# Finding the biaxial strain in the (001) plane for a target density in Zn13Fe (C2/m)

This search concerns Zn13Fe (C2/m) and its density. The target is 7.322 g/cm³, with a tolerance of 0.004 g/cm³. The setting to vary is the biaxial strain in the (001) plane, and the runs use CHGNet 0.3.0 in the chgnet package. Calculations are available only at 0, +0.5, +1 and +1.5 %.

The first setting tried is 0 %. The calculation gives 7.345 g/cm³.

The current value is too high. From physics, stretching a crystal usually lowers its density. The search therefore moves to +0.5 %. This run gives 7.322 g/cm³.

This is within the tolerance of the target. The search stops here.